We search among 13 crystals of space group Cm that contain oxygen for one with a volume per atom of 14.418 Å³. A difference of 0.200 Å³ is allowed. Each candidate is calculated in turn with SevenNet-0+D3(BJ) in SevenNet 0.13.0.

For each candidate we already know the mean atomic mass:

| candidate | mean atomic mass (u) |
|---|---|
| Sc2SiGeO7 | 27.5 |
| Sc2AlGaO6 | 28.3 |
| Nb2O5 | 38.0 |
| TaBi2SbO8 | 70.7 |
| La2SiGeO7 | 44.6 |
| HfSnO4 | 60.2 |
| ZnSn7O8 | 64.0 |
| Al2GaInO6 | 33.5 |
| Sc2Cd3SnO8 | 48.1 |
| Y2SiGeO7 | 35.5 |
| GdAl2GaO6 | 37.7 |
| TiSiN2O | 24.0 |
| Mg2ZnCd2HgO6 | 52.9 |

Earlier results for crystals of space group Cm that contain oxygen show a pattern. Those with a higher mean atomic mass mostly have a larger volume per atom. We use this to choose the next candidate. We begin with Al2GaInO6 and obtain 10.931 Å³. This lies below the target. So we move to a higher mean atomic mass. HfSnO4 has 60.2 u and gives 14.490 Å³. This crystal meets the target of 14.418 Å³. The search ends after two runs.